We want the strain along [1-100] under uniaxial stress at which Li5NCl2 (R-3m) has a transverse strain of -0.212 %, give or take 0.030 %. The runs below use PBEsol in the unnamed code. The settings available are -1.5, -0.75, +0.75 and +1.5 %. No other values can be run.

At +1.5 % the result is -0.313 %. At this point the result is too low. The physics helps here: a crystal that is stretched in one direction usually shrinks across it. So -0.75 % is the sensible next step, and it returns 0.158 %. A straight line through the last two runs reaches the target at about +1.02 %. The nearest available setting is +0.75 %, which gives -0.157 %. This is a case where the available settings are simply too coarse. The results for the neighbours +0.75 % and +1.5 % bracket -0.212 %, but neither is within tolerance. The nearest is +0.75 %, at -0.157 %. A straight-line interpolation between the two suggests about +1.01 %.